### Finding the thickness of a film with (110) faces that gives Ti2N (rutile) a chosen mean nearest-neighbour distance

Runs with PBEsol in the unnamed code are used to find the thickness of a film with (110) faces that brings the mean nearest-neighbour distance of Ti2N (rutile) to 1.9983 Å, within 0.0020 Å. The choice is limited to 3.5, 6.9, 10.4 and 13.9 Å, since runs are possible only there.

At 6.9 Å, the first run gives 2.0192 Å. Too high, but a single run gives no direction. A second run at 3.5 Å gives 1.9995 Å. The search therefore ends, since the result is within the tolerance.